This search looks for the biaxial strain in the (001) plane that brings the minimum direct gap of Ga2AsP (P-4m2) to 2.46 eV, to within 0.02 eV, using PBE0@PBE in GPAW. The crystal structures used here had previously been brought to equilibrium with PBEsol. Because runs can only be performed at 0, +0.75, +1.5 and +2.25 %, the question comes down to choosing among these settings.

At 0 %, the opening run comes out at 2.61 eV. The search began at the edge of the range, where the result turned out too high. That narrowed the options to settings on one side only, and the following run, with +1.5 %, gives 2.35 eV. A straight line through the last two runs reaches the target at about +0.87 %. The nearest available setting is +0.75 %, which gives 2.47 eV. That falls inside the tolerance, which brings the search to a close.